The Young's modulus of crystals that contain tin: a search for a target value

Calculations with PET-MAD-S 1.6 in UPET 0.3.1 are used to search 11 crystals that contain tin. The target is a Young's modulus of 64 GPa, with a tolerance of 4 GPa. One candidate is calculated at a time.

We begin with known results. Earlier calculations provide the mean nearest-neighbour distance of each candidate, as listed below.

| candidate | structure | mean nearest-neighbour distance (Å) |
|---|---|---|
| Pt7Sn | Fm-3m | 2.82 |
| SiSnPb | Cm | 2.69 |
| Si3GeSn2N8 | R3m | 1.92 |
| NbV5Sn2 | P-4m2 | 2.54 |
| CaSnSe2 | P4/mmm | 2.99 |
| Mg2Sn2Te3S | Pmmm | 2.94 |
| Cu2AuPdSn4 | Pmm2 | 2.68 |
| Ba4CdHgSn2 | R-3m | 3.64 |
| Zn3Sn2PbAs2P4 | I2_12_12_1 | 2.44 |
| BeAg2SnS4 | I-42m | 2.28 |
| CsSnI2Br | P4/mmm | 3.26 |

Earlier results suggest a rule that holds for crystals that contain tin. Where the mean nearest-neighbour distance is larger, the Young's modulus is mostly lower. We follow this rule in choosing candidates.

The search starts with SiSnPb, which gives 56 GPa. Too low. We move to a smaller mean nearest-neighbour distance and select Cu2AuPdSn4, with 2.68 Å. There the value is 67 GPa. The result matches the target of 64 GPa. This crystal is the one sought.